### Which of the crystals that contain hafnium reaches the wanted maximum zone-centre phonon frequency without LO shift

Out of 11 crystals that contain hafnium, one with a maximum zone-centre phonon frequency without LO shift of 342 cm⁻¹ is sought, within 20 cm⁻¹. Each candidate is calculated in turn with SevenNet-0+D3(BJ) in SevenNet 0.13.0.

Earlier calculations give the mean nearest-neighbour distance for each candidate, as listed below.

| candidate | structure | mean nearest-neighbour distance (Å) |
|---|---|---|
| HfGeO4 | Cmmm | 1.94 |
| Ba3HfSn2O9 | P4/mmm | 2.25 |
| ZrHf4S10 | C2/m | 2.54 |
| HfTiN2Cl2 | Pmm2 | 2.20 |
| Zr3HfS8 | I-42m | 2.58 |
| HfTi2Pb3O9 | Cmmm | 2.11 |
| HfGeO4 | I4_1/a | 1.85 |
| HfSiN2O | Cc | 1.72 |
| Sr2HfSnO6 | C2/m | 2.16 |
| Zr3Hf2O10 | R-3m | 2.19 |
| HfO2 | I4_1/amd | 2.06 |

Earlier results for crystals that contain hafnium show that those with a larger mean nearest-neighbour distance mostly have a lower maximum zone-centre phonon frequency without LO shift. This guides the choice of the next candidate.

The first calculation, for HfSiN2O, gives 985 cm⁻¹.

Too high. The search moves to a larger mean nearest-neighbour distance and takes Zr3HfS8 (2.58 Å). Its result is 335 cm⁻¹.

The result meets the target value 342 cm⁻¹. This crystal is the one sought, found after two runs.